Calculations with revPBE+D3 in GPAW are used to determine the strain along [0001] under uniaxial stress at which the minimum direct gap of MgZnCdO3 (P3m1) equals 0.540 eV, within 0.006 eV. Calculations can be carried out at the following settings only: 0, +1.5, +3 and +4.5 %.

A starting value of 0.585 eV is obtained at +1.5 %. The value exceeds the target, but one run does not show which way to go. A further run at +3 % is made, and 0.544 eV is obtained. The required value, 0.540 eV, is reproduced within the tolerance, and the search is concluded.